A target uniaxial stress of 1.37 GPa for NaAgO (I4/mmm), within 0.20 GPa, is approached by varying the strain along [001] under uniaxial stress, with each run computed using PET-MAD-S 1.6 in UPET. Calculations were restricted to -2, -1, +1 and +2 %.

The first run, at −1 %, gives −0.84 GPa.

The value obtained so far was too low. Since more stretching needs more tensile stress, the search was moved to +2 %, where 1.42 GPa was obtained.

The target of 1.37 GPa is thus met within the tolerance, and no further runs were required.

Interpolation between the runs places a value of exactly 1.37 GPa at about +1.93 %.